**A search among crystals with the zinc-blende structure for a given mean nearest-neighbour distance**

The goal was to identify which of 14 crystals with the zinc-blende structure has a mean nearest-neighbour distance of 1.979 Å to within 0.030 Å. For this purpose, the mean nearest-neighbour distance was calculated with vdW-DF-cx in SIESTA, one candidate after another. The mean atomic mass of each candidate is already known and is listed in the following table.

| candidate | mean atomic mass (u) |
|---|---|
| GePb | 139.91 |
| InSe | 96.90 |
| BaS | 84.70 |
| GaN | 41.87 |
| ZnO | 40.69 |
| AgBr | 93.89 |
| InAs | 94.87 |
| GeSn | 95.67 |
| ZrSi | 59.65 |
| AlAs | 50.95 |
| SnC | 65.36 |
| SiGe | 50.36 |
| ZnTe | 96.49 |
| InSb | 118.29 |

Earlier results for crystals with the zinc-blende structure link a higher mean atomic mass to a larger mean nearest-neighbour distance in most cases, and this tendency served as a guide in choosing among them.

The search started with AlAs, whose mean nearest-neighbour distance comes out as 2.479 Å. The value exceeds the target, and we therefore selected ZnO, whose mean atomic mass of 40.69 u is lower. Its calculation gives 1.986 Å. This crystal is therefore the one sought, and the search ended after two runs.